**Tuning the volume per atom of AlNiCu (P3m1) by biaxial strain in the (10-10) plane**

For AlNiCu (P3m1), we look for the biaxial strain in the (10-10) plane that brings the volume per atom to 12.26 Å³, allowing a tolerance of 0.02 Å³. Each run is a calculation with PBEsol in GPAW. We should keep in mind that runs can only be made at the following settings: 0, +1.2, +2.4 and +3.6 %.

The first calculation is done at +2.4 %. It gives 12.41 Å³.
The value so far is too high. Since stretching a crystal usually gives it more volume, the next setting should lie on the side this indicates, and so we take +1.2 %, which gives 12.26 Å³.
With this the target of 12.26 Å³ is reached within the tolerance, and the search ends after two runs.